How to set the share of As replaced by Sb so that Cs2MgAsI (Ima2) reaches a chosen lattice parameter c

At what share of As replaced by Sb does Cs2MgAsI (Ima2) reach a lattice parameter c of 7.185 Å, to within 0.010 Å? Calculations with LDA in VASP can settle this. The choice is limited to 0, 25, 50, 75 and 100 %, so any answer has to be one of those.

Starting at 50 %, the run gives 7.069 Å. Too low, but a single run doesn't show the trend. A second run at 100 % gives 7.185 Å. The result is within the tolerance around the target, which ends the search after two runs.